Worked exercise: searching crystals of space group Pnma that contain germanium for a given volume per atom

Which of 11 crystals of space group Pnma that contain germanium has a volume per atom of 24.75 Å³, within 0.60 Å³? The volume per atom is calculated with PBE+U in VASP, one candidate at a time.

The mean atomic mass is already known for every candidate, as listed below.

| candidate | mean atomic mass (u) |
|---|---|
| Gd2Si3Ge | 78.6 |
| MnAlGeO4 | 31.2 |
| Nd2EuFeGe2 | 106.9 |
| MgCoGeO4 | 31.4 |
| EuPd2Ge | 109.4 |
| SrCoGeO4 | 40.5 |
| ZnNiGeO4 | 37.2 |
| VZnGeO4 | 36.1 |
| Eu2AlGe3 | 91.5 |
| CaMnGeO4 | 33.1 |
| CaCoGeO4 | 33.7 |

We can be guided by a trend seen before in crystals of space group Pnma that contain germanium: those with a higher mean atomic mass mostly have a larger volume per atom. We start with CaMnGeO4. The calculation gives 13.91 Å³. The value falls short, which points to a crystal with a higher mean atomic mass. For Nd2EuFeGe2 (mean atomic mass 106.9 u) the calculation yields 25.93 Å³. Drawing a straight line through the last two points, we expect the target near a mean atomic mass of 99.7 u. The closest remaining candidate is Eu2AlGe3, at 91.5 u, which yields 25.11 Å³. We have found the crystal we were looking for, which ends the search.